Which of 12 crystals that contain indium has an effective electron mass of 0.120 mₑ, to within 0.020 mₑ? To answer this, candidates are calculated one after another with LDA, using GPAW. The structures used here were relaxed beforehand with r2SCAN. For each candidate, the minimum direct gap has been determined in earlier calculations. These values are as follows.

| candidate | structure | minimum direct gap (eV) |
|---|---|---|
| LaSc4InN6 | C2/m | 1.351 |
| Al2GaInN4 | Pm | 1.731 |
| LiInS2 | I4_1/amd | 1.453 |
| Na3InF6 | Fm-3m | 4.671 |
| AlIn3AsP3 | P3m1 | 0.408 |
| KMg2InS4 | I-42m | 2.079 |
| Sc3Al2InN6 | C2 | 1.647 |
| InBO3 | R-3c | 3.231 |
| YGaIn2N4 | Pm | 0.729 |
| LiInS2 | I-42d | 2.009 |
| MgAlInTe2S2 | C2 | 1.327 |
| AlIn2As2P | I-4m2 | 0.434 |

The choice among the candidates draws on earlier results for crystals that contain indium, in which those with a larger minimum direct gap mostly also have a larger effective electron mass.

1. The search started from AlIn2As2P, for which the calculated effective electron mass is 0.036 mₑ.
2. As the value is too low, the search moved to a larger minimum direct gap, taking YGaIn2N4 (0.729 eV). The outcome was 0.117 mₑ.

This identifies the crystal sought, and no further candidates need to be examined.